Search of crystals of space group P-3m1 for a set value of minimum direct gap

Among 8 crystals of space group P-3m1, one with a minimum direct gap of 2.7 eV is wanted, to within 0.2 eV. The minimum direct gap is obtained for each candidate in turn with PBE0, using VASP. All crystal structures were relaxed beforehand with PBEsol. The search is guided by the mean atomic mass, known for all candidates and given below.

| candidate | mean atomic mass (u) |
|---|---|
| CaZn2P2 | 46.6 |
| ScGa2InO6 | 39.5 |
| ScAgSe2 | 77.7 |
| YbYAl2O6 | 41.2 |
| Cs2GaCuCl6 | 61.2 |
| Cs2AlCuCl6 | 56.9 |
| Al2O3 | 20.4 |
| Cs2InCuCl6 | 65.7 |

Among crystals of space group P-3m1, a higher mean atomic mass has mostly gone with a smaller minimum direct gap in earlier results, and the choice of candidates is guided by this. The first candidate is Cs2AlCuCl6, with a minimum direct gap of 4.9 eV. The result is above the target, which points to a crystal with a higher mean atomic mass. ScAgSe2, whose mean atomic mass is 77.7 u, gives 2.7 eV. The search therefore ends here, after two runs, with this crystal as the answer.